Here the aim is to adjust the share of Ru replaced by Pt until the density of AlRu (CsCl type) comes within 0.200 g/cm³ of 8.188 g/cm³. Each run is a calculation with PBEsol in VASP. In the present case, a calculation can be run at 0, 37.5, 62.5, 87.5 and 100 % only.

At 100 %, the calculated value is 12.863 g/cm³.

Since the first run sat at the edge of the available settings and its value was too high, the remaining settings all lie on one side. Of these, 62.5 % is tried next and gives 11.308 g/cm³.

We are still short of the target, although the direction is right. We therefore proceed to 37.5 % and find 10.138 g/cm³.

The direction was correct, but the target has not yet been reached. Continuing to 0 %, we obtain 8.064 g/cm³.

The value agrees with the target of 8.188 g/cm³ within the tolerance, which concludes the search after four runs.